The question here is which isotropic strain brings the volume per atom of Zr (hcp) to 25.65 Å³ within 0.10 Å³, and we address it with r2SCAN in the unnamed code. Runs were possible at 0, +0.5, +1, +1.5, +2, +2.5 and +3 % and at no other settings, which limits the question to these points.

The search opens with a run at 0 %, which gives 23.51 Å³. The value so far was too low. Because a stretched lattice has more volume per atom, the next run used +1.5 %, which gave 24.58 Å³.

From the last two runs, a linear estimate puts the target at roughly +3.00 %. At +3 %, the closest setting available, the result is 25.69 Å³. This lies within the tolerance, so the search ends here.